Using UPET with PET-OMat-S, candidates from 11 crystals of space group R-3 are calculated one by one until one has an elastic constant C33 of 69.2 GPa within 10.0 GPa. The volume per atom of each candidate is known from earlier calculations, as listed below.

| candidate | volume per atom (Å³) |
|---|---|
| Mn3RuSe8 | 16.798 |
| C | 5.673 |
| HfZnO3 | 11.870 |
| HfFeO3 | 12.111 |
| Mn3RuS8 | 13.974 |
| Mn3RuTe8 | 21.677 |
| V3CrTe6 | 24.947 |
| ZnSnO3 | 11.926 |
| MgSnO3 | 11.733 |
| MnWF6 | 16.663 |
| Ba2TaAsS6 | 24.230 |

Guiding the choice is a trend from earlier results for crystals of space group R-3: those with a larger volume per atom mostly have a lower elastic constant C33.

First up: ZnSnO3, with an elastic constant C33 of 191.9 GPa. Too high. Turning to a larger volume per atom, the next candidate is Mn3RuS8 (13.974 Å³), which gives 366.6 GPa. The result for Mn3RuS8 moved away from the target, against the rule of thumb, so volume per atom is not all that counts. The search goes on. With the value too high, Mn3RuTe8 is tried next for its larger volume per atom of 21.677 Å³. Result: 161.5 GPa. That is too high, so a crystal with a larger volume per atom is next: Ba2TaAsS6, whose volume per atom is 24.230 Å³. It gives 94.8 GPa. Since the result exceeds the target, V3CrTe6 follows, with a larger volume per atom of 24.947 Å³, and yields 64.0 GPa. That matches the target of 69.2 GPa, so this is the crystal the search was looking for. Total: five runs.